# Searching crystals that contain oxygen for a target mean nearest-neighbour distance

The question is which of 11 crystals that contain oxygen reaches a mean nearest-neighbour distance of 2.0255 Å, within 0.0100 Å. I compute the candidates one by one with SevenNet-l3i5 in SevenNet. Below, the candidates are listed with their known mean atomic mass.

| candidate | mean atomic mass (u) |
|---|---|
| LaScAl2O6 (Imm2) | 33.38 |
| HfTiPb2O6 (P4/mmm) | 73.68 |
| AlInCu3O6 (R3m) | 38.95 |
| ScPO4 (I4_1/amd) | 23.32 |
| ScNbO4 (P-4m2) | 33.64 |
| Mg4Zn3O7 (R-3m) | 28.95 |
| LiGaO2 (Pna2_1) | 27.17 |
| KHf2FeO6 (Amm2) | 54.79 |
| Sr2ZrHfO6 (P4/mcc) | 54.09 |
| MgCd2TeO6 (Fm-3m) | 47.27 |
| TiNb3O8 (C2/m) | 37.88 |

In earlier results for crystals that contain oxygen, the mean nearest-neighbour distance mostly rises with the mean atomic mass, so a higher mean atomic mass points to a larger mean nearest-neighbour distance. I picked candidates on that basis. For LiGaO2, the first candidate, I get 1.9013 Å. The result is too low. I move to a higher mean atomic mass and try TiNb3O8 (37.88 u), which gives 2.0286 Å. This crystal meets the target of 2.0255 Å, which ends the search.